Screening crystals that contain tin by band gap

Here the task is to find, among 10 crystals that contain tin, a crystal with a band gap of 3.4 eV, within 0.2 eV. The band gap is calculated in VASP with mBJ, candidate by candidate. The geometries come from an earlier relaxation with LDA.

Below, each candidate is listed with its mean atomic mass, which is already known.

| candidate | mean atomic mass (u) |
|---|---|
| Si2SnO6 (C2) | 30.10 |
| GeSn2N4 (P2_1/m) | 52.30 |
| Sn2Pb2Te2SeS (P4/mmm) | 127.26 |
| SrCaSn2O6 (I-42m) | 46.11 |
| SrTi2SnO6 (Fm-3m) | 39.81 |
| HfGeSn2N4 (Cm) | 68.07 |
| TaAlSn2O6 (P4/mmm) | 54.13 |
| Cd2Sn2Se3S (R3m) | 91.40 |
| Sn3N4 (P31c) | 58.88 |
| SiGeSnO6 (P2) | 35.05 |

Earlier results for crystals that contain tin show that those with a higher mean atomic mass mostly have a smaller band gap. This relation guides the choice among the candidates.

The calculation for the first candidate, HfGeSn2N4, yields 1.5 eV. The value falls short of the target, so the search moves to a lower mean atomic mass, taking SrTi2SnO6 (39.81 u). Its result is 1.8 eV. The result is too low. The next candidate therefore has a lower mean atomic mass: Si2SnO6, at 30.10 u, which gives 5.6 eV. A linear estimate from the last two results places the target near a mean atomic mass of 35.72 u. The closest remaining candidate is SiGeSnO6, at 35.05 u, which yields 5.6 eV. Across four runs, the search narrowed the mean atomic mass of the wanted crystal to the interval from 35.05 u to 39.81 u, as the results and the guiding rule require. The candidate list holds no untried crystal in that interval, and the search ends without a result. The closest value obtained was that of SrTi2SnO6, 1.8 eV.